**Finding the share of Nb replaced by V that gives TaNbN2 (P321) a target formation energy**

For TaNbN2 (P321), we search for the share of Nb replaced by V that gives a formation energy of −1.3128 eV/atom within 0.0040 eV/atom, using PET-OMAD-S in UPET. The data set contains runs at 0, 33.3, 66.7 and 100 % only.

The search begins at 33.3 %, which gives −1.2900 eV/atom. The result exceeds the target. To learn which way to move, we add a run at 0 % and get −1.3110 eV/atom. This lies within the tolerance, so the search stops.